For ZrTiPd2Sn2 (P-4m2), the aim was to find the pressure at which the lattice parameter c came to 6.22 Å, to within 0.01 Å. This was done by calculations with PBEsol, using Quantum ESPRESSO. Calculations could be performed at 0, 2, 4 and 6 GPa, and at these settings alone.

A first run was made at 4 GPa. It gave 6.17 Å. The current result was too low. As pressure usually shortens the lattice parameters, the setting was moved to 2 GPa, where the value came out at 6.19 Å. A straight line through the last two runs reached the target at about -1.0 GPa. The nearest available setting was 0 GPa, which gave 6.22 Å. This lay within the tolerance of the target, and the search ended there after three runs.